Which of 10 bismuth-doped crystals that contain tin has a substitution energy of 0.91 eV, within 0.02 eV? The substitution energy is calculated for one candidate at a time with PET-OMAD-S in UPET.

The table below lists the distance to the site's neighbours for each candidate. These values come from earlier calculations.

| candidate | crystal structure | defect | mean distance to neighbours (Å) |
|---|---|---|---|
| SiGe2Sn | Pm | Bi-doped, cell of 24 atoms | 2.7332 |
| SnPb3Te4 | R3m | Bi-doped, cell of 32 atoms | 3.1917 |
| SnPbSeS | R3m | Bi-doped, cell of 28 atoms | 2.9045 |
| Cu2ZnSnS4 | I-42m | Bi-doped, cell of 32 atoms | 2.6292 |
| Si3Ge2SnC2 | R3m | Bi-doped, cell of 32 atoms | 2.3136 |
| Si7Ge3Sn2 | P3m1 | Bi-doped, cell of 36 atoms | 2.6519 |
| NiCuAgSn | F-43m | Bi-doped, cell of 32 atoms | 2.7403 |
| IrSn2 | fluorite | Bi-doped, cell of 24 atoms | 2.7969 |
| SnPbSe2 | P1 | Bi-doped, cell of 24 atoms | 2.9746 |
| Si2Ge3Sn | P3m1 | Bi-doped, cell of 24 atoms | 2.7394 |

For bismuth-doped crystals that contain tin, earlier results give a useful rule: when the distance to the site's neighbours is larger, the substitution energy is mostly lower. The choice below follows this rule. First, Bi-doped Cu2ZnSnS4 is calculated. The result is a substitution energy of 1.07 eV. The result is above the target. The next choice is a crystal with a larger distance to the site's neighbours: Bi-doped SiGe2Sn, at 2.7332 Å. It gives 0.78 eV. Linear estimate from the last two results: distance to the site's neighbours about 2.6866 Å. The nearest remaining candidate, Bi-doped Si7Ge3Sn2 at 2.6519 Å, gives 0.91 eV. The value is within the tolerance. This crystal is therefore the one sought, and the search ends after three runs.